At which pressure does the lattice parameter a of Zr2Ge2TeO (P4mm) equal 3.5130 Å, within 0.0040 Å? PBE calculations in the unnamed plane-wave code are used to answer this. Runs are available at 0, 2.5, 5, 7.5 and 10 GPa and at no intermediate or further settings.

A first run at 10 GPa results in 3.4492 Å. It is known that pressure usually shortens the lattice parameters. With the current value too low, this points to 5 GPa as the next setting. The run gave 3.4893 Å. A straight line through the last two runs reaches the target at about 2.0 GPa. The nearest available setting is 2.5 GPa, which gives 3.5121 Å. Since this is close enough to 3.5130 Å, the search is complete.